**The volume per atom across crystals that contain cadmium: a search for a set value**

This search looks for a crystal with a volume per atom of 33.7 Å³, within 0.5 Å³, among 10 crystals that contain cadmium. Each candidate is calculated separately with LDA as implemented in VASP 6.6.1.

For each candidate, the mean atomic mass is known in advance. The values are as follows.

```
candidate     structure  mean atomic mass (u)
ErCd          CsCl type                139.83
CdHgS2            P-4m2                 94.28
CdAgSb     half-Heusler                114.01
MgZnCdO3             Cm                 41.68
CdO           rock salt                 64.20
Cd4PbSeS4         I-4m2                 86.41
MgZn4CdS6           R3m                 49.22
In2CdTe4            I-4                121.78
CaCdSb            P-62m                 91.42
CdS           rock salt                 72.23
```

Among crystals that contain cadmium, a higher mean atomic mass has in earlier results mostly gone with a larger volume per atom, and the choice is made accordingly. The first calculation, for MgZnCdO3, gives 12.7 Å³. As the result lies below the target, In2CdTe4 is chosen next for its higher mean atomic mass of 121.78 u. It yields 33.4 Å³. This lies within the tolerance, which identifies this crystal as the one sought.